Among 9 crystals of space group Cmmm that contain ruthenium, the aim is to find one whose density equals 10.379 g/cm³ to within 0.200 g/cm³. Candidates are calculated one after another with PBEsol in VASP 6.6.1. Each candidate's mean atomic mass is known in advance and appears in the following table.

```
candidate   mean atomic mass (u)
Lu2Co5RuB4                    66
TaNb2Ru9                     106
Co2IrRuSi8                    53
Al4NiIr2Ru                    82
TaRuO4                        58
VRuO4                         36
Co2NiRuSi8                    42
NbRuO4                        43
RuPbS4                        73
```

Among crystals of space group Cmmm that contain ruthenium, a higher mean atomic mass mostly goes with a higher density, according to earlier results. The search makes use of this.

1. For VRuO4, the first candidate, the calculation gives 6.044 g/cm³.
2. To raise the value, the next candidate is RuPbS4, with a higher mean atomic mass of 73 u. Its result is 5.619 g/cm³.
3. The value for RuPbS4 departs from the expected trend and moves away from the target. This shows that the mean atomic mass is not the sole influence. The search continues. Because the result is too low, TaNb2Ru9 is calculated next. Its mean atomic mass of 106 u is higher, and it yields 12.363 g/cm³.
4. Because the result is too high, Al4NiIr2Ru is calculated next. Its mean atomic mass of 82 u is lower, and it yields 10.470 g/cm³.

The crystal therefore meets the requirement, and no further candidate is examined.